Tuning the mean nearest-neighbour distance of Hg5Te4Se (I-4m2) by shear strain between [001] and [110]

At which shear strain between [001] and [110] does the mean nearest-neighbour distance of Hg5Te4Se (I-4m2) come to 2.745 Å? The tolerance is 0.001 Å. Runs are done with Stillinger-Weber in LAMMPS 22 Jul 2025. The available settings are 0, +1.8, +3.6 and +5.4 %. No others can be run.

Starting point: 0 %. Result: 2.753 Å. An extreme setting was used for the first run. The value it gave was too high. The search can only move one way from there. +1.8 % came next. It gave 2.749 Å. The last two points on a straight line give about +3.6 % for the target. The run goes to +3.6 %, the nearest option, and gives 2.745 Å. The target was 2.745 Å. This result is within the tolerance. No further runs are needed.

The table below gives every run described above, in order.

| strain (%) | mean nearest-neighbour distance (Å) |
|---|---|
| 0 | 2.753 |
| 1.8 | 2.749 |
| 3.6 | 2.745 |